Here we look for a biaxial strain in its plane that brings the work function of NbCoTe2 (single layer) to 4.38 eV. The tolerance is 0.01 eV. The runs use PBE in CP2K. The structures used here come from an earlier relaxation with PBEsol. Pick from -2, -1, 0, +1 and +2 %. Those are the only settings we can run.

First run: at 0 %, we get 4.33 eV. We are below the target, but one run gives no direction. The second run, at -2 %, gives 4.24 eV. From the last two runs, a linear estimate puts the target at about +1.1 %. We take +1 %, the closest available. It gives 4.38 eV. Good, that is within the tolerance. No more runs are needed.

Here are all the runs from above, in the order in which they were done.

```
strain (%)  work function (eV)
0                         4.33
-2                        4.24
1                         4.38
```